The aim is to find the strain along [110] under uniaxial stress at which BaTe (rock salt) has a transverse strain of 0.50 %, within 0.05 %. The runs were made with LDA in SIESTA. Runs are possible at -1.5, -0.75, +0.75 and +1.5 %, and not at any setting in between.

The search starts at +0.75 %, with a result of −0.25 %. It is known that a crystal that is stretched in one direction usually shrinks across it. As the value obtained so far is too low, the search moves to −0.75 %, and the result there is 0.25 %. Drawing a straight line through the two latest points puts the target at roughly −1.50 %. At −1.5 %, the nearest available setting, the result is 0.50 %. The result lies within the tolerance, and the search stops here.